### Finding a target maximum zone-centre phonon frequency without LO shift among crystals of space group Immm

Using PBEsol in the unnamed plane-wave code, we calculate the maximum zone-centre phonon frequency without LO shift of 10 crystals of space group Immm one at a time until one reaches 163 cm⁻¹, within 20 cm⁻¹.

Earlier calculations give the volume per atom of each candidate:

| candidate | volume per atom (Å³) |
|---|---|
| In3Au | 24.0 |
| VPt2 | 14.2 |
| Si3GeO8 | 8.2 |
| Y2TaAs3O | 20.7 |
| Hf3PbO8 | 12.9 |
| KAg2Cl3 | 23.0 |
| Ge3SnO8 | 10.1 |
| NaLiCu2S2 | 22.1 |
| Hf2SiSnO8 | 11.2 |
| LaCr2B6 | 9.4 |

For crystals of space group Immm, earlier results link a larger volume per atom to a lower maximum zone-centre phonon frequency without LO shift in most cases. We let this steer the search.

The first candidate is Y2TaAs3O. It gives 536 cm⁻¹. The value is too high. Next comes In3Au, whose volume per atom of 24.0 Å³ is larger, and it gives 153 cm⁻¹. With this crystal the search is complete after two runs, since it is the one we are looking for.